# Search over share of Si replaced by Ge for a chosen lattice parameter c in Si (diamond)

Search over the share of Si replaced by Ge for Si (diamond), target lattice parameter c 5.4909 Å, tolerance 0.0090 Å. Method PBEsol, program GPAW. Available settings for the runs: 0, 25, 50 and 75 %. No other values can be run.

Run 1, at 75 %, gives 5.6092 Å. The starting setting was the end of the available range, and its value was too high. The search can move in one direction only. Next: 50 %, giving 5.5503 Å.

From a linear estimate through the last two points, the target lies at about 25 %. The nearest setting available is 25 %, which gives 5.4904 Å. That meets the target 5.4909 Å within tolerance. Search stopped after three runs.